# Which strain along [0001] under uniaxial stress brings the transverse strain of WC (WC type) to its target value

We have been determining, by calculation with r2SCAN in the unnamed code, which strain along [0001] under uniaxial stress gives WC (WC type) a transverse strain of 0.23 % to within 0.04 %. Only the settings -2.4, -1.2, +1.2 and +2.4 % were available for runs, and no values between them have been computed.

A first run at +1.2 % yielded -0.21 %. The value obtained so far was too low, and since a crystal that is stretched in one direction usually shrinks across it, the search moved to -2.4 %, which gave 0.46 %.

A linear estimate from the latest two points places the target at roughly -1.2 %, and the run at the nearest setting, -1.2 %, returned 0.21 %. This lies within the tolerance, so the search ended here after three runs.